**Target mean nearest-neighbour distance among crystals that contain nickel**

A mean nearest-neighbour distance of 2.497 Å, within 0.009 Å, is looked for among 13 crystals that contain nickel. Candidates are calculated singly with r2SCAN in the unnamed code. Already available for all candidates is the mean atomic mass, as listed below.

| candidate | mean atomic mass (u) |
|---|---|
| NiSiC (half-Heusler) | 32.93 |
| BaZn2Ni (R3m) | 81.70 |
| CaZn5CdNi5 (P3m1) | 64.40 |
| NiGe (NiAs type) | 65.66 |
| NiAg (P4/mmm) | 83.28 |
| Ti4NiPt3Si8 (Pm) | 66.26 |
| FeNiCl4 (Cmmm) | 42.72 |
| Ga2Ni9Ge (P-3m1) | 61.69 |
| Ni7Cu4PdSn4 (Pmmm) | 77.89 |
| Mg2Ni3P (R-3m) | 42.61 |
| NiAuPdSn (P3m1) | 120.20 |
| Fe2Co3Ni3 (P4mm) | 58.07 |
| V3Ni2 (I4/mmm) | 54.04 |

Previous calculations on crystals that contain nickel mostly show a larger mean nearest-neighbour distance for those with a higher mean atomic mass. The search was guided accordingly. CaZn5CdNi5 is calculated first, and its mean nearest-neighbour distance comes out as 2.522 Å. With the result above the target, Ga2Ni9Ge is calculated next, as its mean atomic mass of 61.69 u is lower. This yields 2.494 Å. The target of 2.497 Å is met within the tolerance, so this crystal is the one that was looked for.